A search was made for the biaxial strain in the (010) plane at which the band gap of WMo3S8 (Pmm2) equals 0.79 eV to within 0.01 eV, using optB88-vdW as implemented in CP2K 2026.2. Before the calculations, the structures were relaxed with PBE+D3(BJ). Calculations are available only at -2.4, -1.2, 0, +1.2 and +2.4 %, so the search is confined to these settings.

A first run at +1.2 % produces 0.76 eV. This is too low, and a single run does not show in which direction to move, so a second calculation is made at 0 %. It gives 0.79 eV. This is close enough to the target of 0.79 eV, and the search ended after two runs.